Finding a crystal with a chosen longitudinal speed of sound among crystals that contain yttrium

Using UPET 0.3.1 with PET-OMat-S+D3(BJ), I determine which of 8 crystals that contain yttrium has a longitudinal speed of sound of 7.0 km/s, to within 0.1 km/s, by calculating one candidate after another.

Before starting, I collect the known volume per atom of each candidate from earlier calculations in a table.

```
candidate,volume per atom (Å³)
YScAlN3 (P3m1),11.24
YScGaN3 (P3m1),11.68
YScInN3 (P3m1),12.74
YGa2InN4 (I-4),13.96
YScAlInN4 (P2/m),11.58
YAlIn2N4 (P1),14.72
YIn5N6 (P-3m1),13.02
Y2Sc3N5 (R-3m),12.47
```

In earlier results for crystals that contain yttrium, the ones with a larger volume per atom have mostly shown a lower longitudinal speed of sound. This guides which candidate I try next. The first candidate is YScAlInN4, which gives 7.5 km/s. The value is above the target. I move to YScGaN3, whose volume per atom is larger (11.68 Å³), and obtain 7.0 km/s. This crystal is the one I was looking for, so the search ends here.